## Setting biaxial strain in the (0001) plane for a target basal-plane lattice thermal conductivity at 300 K in ScAlN2 (P3m1)

The question is at which biaxial strain in the (0001) plane the basal-plane lattice thermal conductivity at 300 K of ScAlN2 (P3m1) reaches 58 W/(m K), within 1 W/(m K). Calculations with PET-OMAD-S in UPET 0.3.1 answer it. Each run must use one of the settings -1.2, 0, +1.2 and +2.4 %.

The search starts at +1.2 %. The value there is 66 W/(m K). The target is lower. With one run only, the way to go is unclear. The next run is at 0 %. It gives 77 W/(m K). A straight line through the two latest points reaches the target at roughly +2.1 %. The setting +2.4 % comes closest. The run there gives 58 W/(m K). This meets the target. The answer is +2.4 %, with a value of 58 W/(m K). The search took three runs.